At which strain along [0001] under uniaxial stress the density of CdSe (wurtzite) comes to 5.754 g/cm³, within 0.007 g/cm³, is settled here by calculations with bond-order in LAMMPS. Within this work, runs are possible at -3, -1.5, 0, +1.5 and +3 % and at no other settings.

Starting at +1.5 %, the calculation gives 5.718 g/cm³. It is known that stretching a crystal usually lowers its density. With the present value too low, the next run therefore uses -1.5 %, which yields 5.784 g/cm³. Linear estimation from the last two runs gives about -0.1 %. Of the available settings, 0 % lies nearest, and it yields 5.754 g/cm³. The tolerance is satisfied at this point, which concludes the search.